Finding the share of Pd replaced by Ag that gives FePd (R-3m) a chosen lattice parameter a

For FePd (R-3m), the lattice parameter a should reach 2.740 Å, within 0.001 Å. The task is to find the share of Pd replaced by Ag at which this happens. Each run is a MACE-MPA-0 calculation in MACE 0.3.16. The set of possible settings is 0, 6.25, 12.5 and 25 %, and no others can be run.

The first calculation is at 12.5 %. The result is 2.736 Å. The first result is too low. It is not yet clear which way to go. To find out, a run at 6.25 % follows. It gives 2.733 Å.

Following a straight line through the last two points, the target lies near 20.8 %. The next run is therefore at 25 %. It gives 2.740 Å. The result matches 2.740 Å within the tolerance. So the search stops after three runs.